## A search among films that contain aluminium for a given ionisation energy

Among 8 films that contain aluminium, one with an ionisation energy of 5.18 eV, within 0.03 eV, is sought. Candidates are calculated one at a time with r2SCAN+D3(BJ) in GPAW 26.7.0. All structures used here had previously been relaxed with r2SCAN. For each candidate the band gap is known from earlier calculations and appears in the following table.

| candidate | crystal structure | film | band gap (eV) |
|---|---|---|---|
| AlIn2As3(100) | I-4m2 | 10.5 Å | 1.09 |
| AlGa2As2P(010) | Imm2 | 7.9 Å | 1.41 |
| AlGaInP3(010) | Cm | 3.9 Å | 2.36 |
| AlGa4As5(010) | Cm | 4.0 Å | 2.01 |
| AlP(10-10) | wurtzite | 13.4 Å | 2.09 |
| AlGa2SbAs2(100) | I-4m2 | 8.2 Å | 1.05 |
| Al3As2P(11-20) | P3m1 | 6.0 Å | 0.64 |
| AlGaPN(11-20) | P3m1 | 8.7 Å | 1.10 |

For films that contain aluminium, earlier results show that a larger band gap mostly goes with a higher ionisation energy, and this guides the choice.

The calculation for AlGa4As5(010), taken first, yields 5.60 eV. Since the result lies above the target, the next candidate should have a smaller band gap. The choice is AlGaPN(11-20) (1.10 eV), giving 5.19 eV. This crystal is therefore the one sought, found after two runs.